**Finding a target elastic constant C13 among crystals of space group I4/mmm**

Among 13 crystals of space group I4/mmm, we seek one whose elastic constant C13 is 187.1 GPa, to within 7.0 GPa. Runs in the unnamed plane-wave code with r2SCAN give the elastic constant C13 candidate by candidate. The table lists the formation energy of every candidate, taken from earlier calculations.

| candidate | formation energy (eV/atom) |
|---|---|
| Ba8Sb4H2O | -1.418 |
| HfTa3C4 | -0.858 |
| Ta2NbC3 | -0.731 |
| Sc2Al4FeGe2 | -0.533 |
| Al4Co2CuRu | -0.531 |
| Ni8W | -0.012 |
| Al2Pt | -0.758 |
| CuPt8 | -0.061 |
| BaO2 | -2.088 |
| TaNi3 | -0.340 |
| Ta2CuRu | -0.092 |
| NbAl3 | -0.486 |
| ThPd2Ge2 | -0.845 |

Earlier results for crystals of space group I4/mmm show a trend: the formation energies and elastic constants C13 mostly rise together. This trend steers the choice of the next candidate. The search begins with Ni8W, whose elastic constant C13 is 207.8 GPa. The result exceeds the target. We move to a lower formation energy and pick Ta2CuRu (-0.092 eV/atom), which gives 189.7 GPa. That is within the tolerance, so this crystal is the one sought. The search stops here.